Here's the question: at which biaxial strain in the (001) plane does the in-plane stress of ZrHfTa2Si4 (Pmm2) reach 4.125 GPa, to within 0.300 GPa? We answer it with PBE calculations in VASP. The runs available to us cover -2, -1, +1 and +2 %, and nothing in between.

Our first run is at -2 %, and it returns -1.738 GPa.

With the value too low, and given that more stretching needs more tensile stress, the next setting to try is -1 %. It gives -1.658 GPa.

That went the right way but not far enough, so we go on to +1 %, which gives 2.083 GPa.

If the change were linear, the target would be at about +2.1 %. Nearest to that is +2 %, and the run there gives 4.174 GPa.

So we are within the tolerance of the target and can stop here.